The aim here is to find the strain along [110] under uniaxial stress at which the density of Ta3NbRu4 (I4/mmm) reaches 13.61 g/cm³, to within 0.01 g/cm³. This was done with calculations using r2SCAN in VASP 6.6.1. Only a fixed set of settings was available for the calculations, namely -1.6, -0.8, 0, +0.8 and +1.6 %, so the answer has to be one of these.

Starting at -0.8 % gives a value of 13.66 g/cm³.

It is known that stretching a crystal usually lowers its density. As the result up to this point was too high, this pointed towards 0 %, which gave 13.61 g/cm³.

This is within the tolerance, so the search ended here.